# On the strain along [010] under uniaxial stress required for a given uniaxial stress of LiZnSb (P6_3mc)

I searched for the strain along [010] under uniaxial stress that gives LiZnSb (P6_3mc) a uniaxial stress of -2.213 GPa, accepting a deviation of 0.200 GPa. All runs used LDA with GPAW 26.7.0. Runs are possible at -2.4, -1.2, +1.2 and +2.4 % and at no other settings.

At -1.2 %, the calculation gives -1.031 GPa. Because more stretching needs more tensile stress, and the current value is too high, the appropriate next step is -2.4 %. The run there gives -2.107 GPa. The result is within the tolerance, which ends the search after two runs.